## Target Fermi velocity in crystals that contain copper

Goal: find one of 14 crystals that contain copper with a Fermi velocity of 2.54 ×10⁵ m/s, within 0.30 ×10⁵ m/s. Candidates are calculated one by one with rev-vdW-DF2 in VASP.

Below is the mean nearest-neighbour distance for each candidate. These values come from earlier calculations.

| candidate | structure | mean nearest-neighbour distance (Å) |
|---|---|---|
| ZnCuO2 | P4mm | 1.9752 |
| CuO | P4/nmm | 1.9460 |
| TiCu | P4/nmm | 2.5871 |
| CuO2 | Fmmm | 1.8150 |
| CuO2 | R-3m | 1.9395 |
| CuAg2Ru | P3m1 | 2.6707 |
| CuSe | P4/nmm | 2.4381 |
| AlCuPBr | R3m | 2.3680 |
| CdCuO2 | P4/mmm | 2.0708 |
| GaCuO2 | R3m | 1.9017 |
| AlCuTe2 | Amm2 | 2.7114 |
| Cu2AgPt | I4/mmm | 2.6484 |
| CrCuIN | R3m | 2.1268 |
| InCu2Au | P4/mmm | 2.7499 |

Earlier results for crystals that contain copper show that those with a larger mean nearest-neighbour distance mostly have a higher Fermi velocity. This guides the choice.

The search begins with TiCu, which gives 3.87 ×10⁵ m/s. This is too high. So a crystal with a smaller mean nearest-neighbour distance is next: CuSe, with 2.4381 Å. It gives 4.43 ×10⁵ m/s. The result for CuSe does not follow the rule of thumb. So mean nearest-neighbour distance does not explain everything. The search continues. With the last value too high, CdCuO2 is taken next, as its mean nearest-neighbour distance (2.0708 Å) is smaller. The calculation yields 6.14 ×10⁵ m/s. The result for CdCuO2 moved away from the target, against the rule of thumb. So mean nearest-neighbour distance is not all that counts. The search goes on. As the value exceeded the target, the next candidate was CuO2 (Fmmm), whose mean nearest-neighbour distance was smaller at 1.8150 Å. The result was 2.33 ×10⁵ m/s. This crystal meets the target of 2.54 ×10⁵ m/s. The search ends here.